The target is a band gap of 3.902 eV for Ge2N2O (Imm2), with a tolerance of 0.010 eV. The setting varied is the biaxial strain in the (100) plane. Each run uses HSE06@PBE in GPAW 26.7.0. A prior relaxation with PBEsol provided the structures for these calculations. Calculations are available only at -1, 0, +1 and +2 %.

Run 1 is at 0 % and gives 4.117 eV. The result is too high. A single run cannot show the direction. The next run is at +1 %, and it gives 4.024 eV. By a straight line through the last two results, the target lies at about +2.3 %. Of the available settings, +2 % is nearest. It yields 3.902 eV. The target of 3.902 eV is reached within the tolerance. The search ends after three runs.